Determination of the biaxial strain in the (0001) plane required for a given density of Co3PdSi3Ge (R3)

Calculations with PET-MAD-S 1.6, carried out in UPET 0.3.1, are used to find the biaxial strain in the (0001) plane at which Co3PdSi3Ge (R3) has a density of 7.64 g/cm³, to within 0.02 g/cm³. At settings other than -1, 0, +1 and +2 %, no runs could be done.

A first run is made at 0 %. It gives 7.77 g/cm³. The current result is too high, and stretching a crystal usually lowers its density. This fixes the side on which the next setting is chosen. At +2 % the calculation gives 7.60 g/cm³. Since the results at 0 % and +2 % bracket the target, a run is made at +1 %, which lies between them. It yields 7.69 g/cm³. The target of 7.64 g/cm³ falls between the results for +1 % and +2 %, two adjacent settings, and outside the tolerance of both. The result for +2 %, 7.60 g/cm³, is the closer. Connecting the two results by a straight line gives about +1.6 % as the point where the target is reached.

Each of the runs discussed above appears in the table below, in order of execution.

\begin{tabular}{lr}
\hline
strain (\%) & density (g/cm³) \\
\hline
0 & 7.77 \\
2 & 7.60 \\
1 & 7.69 \\
\hline
\end{tabular}